We wanted to find the biaxial strain in its plane at which TaMoSe4 (single layer) had a film height of 3.378 Å, give or take 0.007 Å. For that we ran PBEsol in GPAW. Only the settings -2.4, -1.2, 0, +1.2 and +2.4 % are admissible for the calculations.

At 0 %, the starting point, the calculation gave 3.331 Å. The value so far was too low. One point could not tell us the direction, so a second run at −2.4 % was needed, and it gave 3.418 Å. A straight line through the last two runs reached the target at about −1.3 %. The nearest setting available was −1.2 %, and it gave 3.374 Å. This result was close enough to the target of 3.378 Å, and the search ended after three runs.